### A search over crystals of three elements for a given shear modulus

The task is to pick out, from 11 crystals of three elements, a crystal whose shear modulus is 22.0 GPa within 2.0 GPa. Each candidate is calculated in turn with PET-OMat-S, using UPET.

We already have the volume per atom of each candidate from earlier calculations. I have listed them here:

| candidate | structure | volume per atom (Å³) |
|---|---|---|
| Co3SiSn3 | Cm | 17.02 |
| W2Mo4Si3 | C2 | 17.96 |
| FePdB2 | I-4m2 | 9.28 |
| TaNbMo2 | Heusler | 16.90 |
| LuBO3 | R-3c | 11.32 |
| Si3Ge3Sn2 | Cm | 25.22 |
| Ta6AlGa | Pm-3 | 17.58 |
| HfAlPd | half-Heusler | 19.84 |
| LuCoRh | Imma | 15.95 |
| Nd2Zn3Tl3 | Pmmm | 24.58 |
| CdHg5S6 | Pm | 26.83 |

The choice was guided by earlier results for crystals of three elements, where those with a larger volume per atom mostly had a lower shear modulus.

The first candidate was LuCoRh, with a shear modulus of 46.9 GPa. The value is too high, so the next choice was Nd2Zn3Tl3, whose volume per atom is larger at 24.58 Å³. It came out at 21.7 GPa. That matches the target of 22.0 GPa within the tolerance, so this is the crystal I was looking for. It took two runs to find it.